Among 10 crystals of space group P-3m1, we seek one with a minimum direct gap of 0.46 eV to within 0.06 eV, calculating the minimum direct gap with revTPSS in VASP 6.6.1 for one candidate at a time. The candidates are listed below together with their volume per atom, as obtained in earlier calculations.

<table>
<tr><th>candidate</th><th>volume per atom (Å³)</th></tr>
<tr><td>SrZn2As2</td><td>22.1</td></tr>
<tr><td>Mg3As2</td><td>21.3</td></tr>
<tr><td>Sc2InN3</td><td>11.9</td></tr>
<tr><td>Mg3Sb2</td><td>26.1</td></tr>
<tr><td>CaZn2As2</td><td>20.5</td></tr>
<tr><td>CaZn2P2</td><td>18.7</td></tr>
<tr><td>Sc2AlN3</td><td>10.5</td></tr>
<tr><td>Mg3SO2</td><td>12.0</td></tr>
<tr><td>AlGaCu2O4</td><td>10.5</td></tr>
<tr><td>CaZn2N2</td><td>12.3</td></tr>
</table>

Among crystals of space group P-3m1, previous calculations show that a larger volume per atom generally accompanies a smaller minimum direct gap. The selection is informed by this correlation.

The search starts with CaZn2N2, yielding 0.65 eV.

Since the result lies above the target, the next candidate should have a larger volume per atom. The choice is CaZn2P2 (18.7 Å³), giving 1.16 eV.

The result for CaZn2P2 moved away from the target, contrary to the rule of thumb, indicating that the volume per atom alone does not determine the outcome. The search therefore continues. With the value too high, a larger volume per atom is sought, and SrZn2As2 (22.1 Å³) is selected. It returns 0.47 eV.

This crystal thus satisfies the target, and the search ends after three runs in total.